We searched 13 crystals of space group Cmmm for a density of 5.672 g/cm³ within 0.300 g/cm³, calculating one candidate at a time with optB88-vdW in CP2K 2026.2.

Candidates and their mean atomic mass, known beforehand:

| candidate | mean atomic mass (u) |
|---|---|
| AuSbF4 | 65.8 |
| AuAsF4 | 58.0 |
| Mg5ZnO6 | 23.6 |
| W2SiGe | 117.1 |
| AuBiF4 | 80.3 |
| W2O5 | 64.0 |
| AlWS4 | 56.5 |
| TiMo | 71.9 |
| TaSbCl8 | 58.6 |
| NbSbF8 | 36.7 |
| HfTiN | 80.1 |
| ZrTa3C4 | 85.3 |
| ZrHf3O8 | 62.9 |

The choice is guided by earlier results for crystals of space group Cmmm: where the mean atomic mass is higher, the density is mostly higher.

1. First up is W2SiGe: 12.579 g/cm³.
2. Too high. Next is AuSbF4, with the lower mean atomic mass of 65.8 u, giving 5.870 g/cm³.

That is within tolerance. This crystal is the one looked for, and the search ends.